**Finding a crystal with the right density of states near the Fermi level among crystals of space group Cmmm**

Which of these 11 crystals of space group Cmmm has a density of states near the Fermi level of 0.629 states/eV per atom, give or take 0.020 states/eV per atom? We go through them one by one, computing the density of states near the Fermi level with AM05 in VASP. All crystal structures had been relaxed with r2SCAN before these calculations were run.

We already know the mean atomic mass of all the candidates:

| candidate | mean atomic mass (u) |
|---|---|
| VIrO4 | 51 |
| Ta2S5 | 75 |
| Nb4CN3 | 53 |
| IrRuO4 | 60 |
| NbMo | 94 |
| Cu3Ir | 96 |
| TaNb | 137 |
| TaCo2Mo | 99 |
| Co2WMo | 99 |
| IrWO4 | 73 |
| NbW | 138 |

For crystals of space group Cmmm, earlier results show that the mean atomic mass and the density of states near the Fermi level mostly rise together, with a higher mean atomic mass going along with a higher density of states near the Fermi level, and that guides the search.

Our first pick is Ta2S5. It comes out at 0.563 states/eV per atom. Since that is too low, NbMo, with a higher mean atomic mass of 94 u, is next. Result: 0.633 states/eV per atom. That settles it: this crystal is the one we were looking for.